The target was an ionisation energy of 6.10 eV, within 0.10 eV, among 9 films that contain calcium. Calculations used PBEsol in the unnamed plane-wave code, one candidate at a time.

Values of band gap for all candidates were available from earlier calculations and are tabulated below.

| candidate | crystal structure | film | band gap (eV) |
|---|---|---|---|
| CaCu2O3(100) | Pmmn | 8.1 Å | 0.42 |
| CaC2(001) | I4/mmm | 15.8 Å | 1.31 |
| CaMoO4(101) | I4_1/a | 9.5 Å | 3.67 |
| SrCaZn4P4(010) | C2/m | 4.0 Å | 1.61 |
| Ca2NCl(11-20) | R-3m | 9.0 Å | 1.15 |
| Ca2PbF6(10-10) | P-3m1 | 6.8 Å | 4.69 |
| Sr2Ca2Bi2O(100) | Imm2 | 4.8 Å | 0.61 |
| SrCaO4(100) | I422 | 12.1 Å | 2.40 |
| BaSrCa2Sb2O(100) | I4mm | 4.8 Å | 0.78 |

For films that contain calcium, earlier results indicated that the ionisation energy was mostly higher when the band gap was larger. Candidates were picked on that basis. The first candidate was SrCaZn4P4(010), with a calculated ionisation energy of 4.36 eV. The result lay below the target. The next candidate, CaMoO4(101), had a larger band gap (3.67 eV) and gave 6.17 eV. The match was found here, after two runs.